Finding the pressure that gives AgAuPd6Sn4 (P-3m1) a wanted density

Here we search for the pressure that gives AgAuPd6Sn4 (P-3m1) a density of 11.36 g/cm³, within 0.02 g/cm³, using r2SCAN in VASP 6.6.1. Keep in mind that runs can be done at 0, 1.5, 3 and 6 GPa and nowhere in between.

We start at 3 GPa and get 11.59 g/cm³.

The value is too high. Since pressure raises the density, the next setting to try is 0 GPa, which gives 11.36 g/cm³.

This is within the tolerance, so the search stops here.